The task is to find the share of S replaced by Se that gives MgS (rock salt) a mean nearest-neighbour distance of 2.5899 Å, to within 0.0070 Å. The mean nearest-neighbour distance is calculated with PBEsol in ABINIT 10.8.3. The available runs are limited to 0, 62.5, 75 and 100 %.

A first calculation at 75 % gives 2.6941 Å. The first result is too high. A second run at 0 % is needed to see the trend, and it gives 2.5917 Å. With this result the target is met within the tolerance. In total the search took two runs.